Finding the biaxial strain in the (0001) plane that sets the density of TaMo3S8 (P-6m2)

The goal is a density of 5.804 g/cm³ for TaMo3S8 (P-6m2), within 0.010 g/cm³. We vary the biaxial strain in the (0001) plane and calculate with PBE+D3(BJ) in the unnamed plane-wave code. Calculations are available only at -1.5, -1, -0.5 and 0 %.

We start at 0 %. This gives 5.681 g/cm³.

So far the value is too low. The next setting is -0.5 %, chosen because stretching a crystal usually lowers its density. It gives 5.731 g/cm³.

The last two runs suggest, by a straight line, about -1.23 %. The closest setting we can use is -1 %. It yields 5.780 g/cm³.

The direction is right. The step was not large enough, so we continue to -1.5 %. It gives 5.832 g/cm³.

Between the neighbouring settings -1.5 % and -1 %, the result passes through the target of 5.804 g/cm³. Neither setting is within the tolerance. The nearest result is 5.780 g/cm³ at -1 %. By linear interpolation, the target would be reached at about -1.23 %.

Below, the runs appear in the order in which they were carried out.

| strain (%) | density (g/cm³) |
|---|---|
| 0 | 5.681 |
| -0.5 | 5.731 |
| -1 | 5.780 |
| -1.5 | 5.832 |